### Which pressure gives Ni3Ge (Cu3Au type) the wanted change in volume per atom

We searched for the pressure that gave Ni3Ge (Cu3Au type) a change in volume per atom of -1.743 %, within 0.100 %. The calculations used PBEsol in GPAW 26.7.0. The available settings were 2, 4, 6 and 8 GPa. No others could be used.

The search began at 2 GPa, which gave -0.884 %. The first run had used the setting at one end of the range. Its result was too high. Only settings on one side were left. The next was 6 GPa. It gave -2.526 %. Fitting a straight line to the last two points gave about 4.1 GPa. At 4 GPa, the nearest available setting, the value was -1.726 %. That met the tolerance. The search was over after three runs.